Target: a band gap of 2.60 eV, within 0.20 eV, among 12 crystals that contain zirconium. Each candidate is calculated in turn with r2SCAN+rVV10 in the unnamed plane-wave code. The volume per atom of each candidate is known from earlier calculations:

| candidate | structure | volume per atom (Å³) |
|---|---|---|
| ZrHfSe6 | P-1 | 23.8 |
| ZrCoSi2Ge2 | C2 | 15.2 |
| Zr3SnPb2O9 | P-3m1 | 14.3 |
| ZrSi3Ge2C2 | P3m1 | 15.1 |
| Ba2ZrSnO6 | Fm-3m | 14.3 |
| ZrTiS4 | P4/nbm | 19.6 |
| ZrSeS | C2/m | 24.3 |
| Zr2GeSnO8 | I-4 | 10.9 |
| Y2Zr2O7 | Fd-3m | 13.0 |
| ZrTiCo2Sb2 | P-4m2 | 17.5 |
| Zr2SeS3 | P3m1 | 23.5 |
| ZrHfSi2O8 | Pmmm | 10.4 |

For crystals that contain zirconium, earlier results show that a larger volume per atom mostly goes with a smaller band gap, and the choice of candidates follows this. The first candidate is Zr2SeS3, with a band gap of 0.86 eV. The result is too low. Next is ZrTiCo2Sb2, whose volume per atom is smaller (17.5 Å³), giving 1.12 eV. To raise the result, Y2Zr2O7 is chosen for its smaller volume per atom of 13.0 Å³. It gives 3.34 eV. The value is above the target. A candidate with a larger volume per atom, ZrCoSi2Ge2 at 15.2 Å³, gives 0.00 eV. The value is below the target. A candidate with a smaller volume per atom, Zr3SnPb2O9 at 14.3 Å³, gives 2.58 eV. This lies within tolerance, so this crystal is the one sought.